Search over 9 crystals of space group P3m1 for an effective electron mass of 0.200 mₑ, within 0.005 mₑ. One PBEsol+D3 calculation per candidate, run in SIESTA 5.4.2. Earlier calculations give the band gap of each candidate:

| candidate | band gap (eV) |
|---|---|
| MgCd2Te3 | 1.252 |
| Mg4TeS3 | 1.409 |
| AlGa2Sb3 | 0.362 |
| AlIn2N3 | 0.394 |
| Ga2In2Se3S | 0.380 |
| MgCd2Se3 | 1.158 |
| Ga3AlN4 | 2.381 |
| MgZn3O4 | 1.319 |
| MgCd2S3 | 1.720 |

The choice of candidates follows a trend seen earlier for crystals of space group P3m1. Those with a larger band gap mostly have a larger effective electron mass. The first candidate is MgCd2Te3. Its effective electron mass comes out as 0.097 mₑ. Below target. Next is Ga3AlN4, with a larger band gap of 2.381 eV: 0.203 mₑ. This crystal meets the target within the tolerance. The search stops here.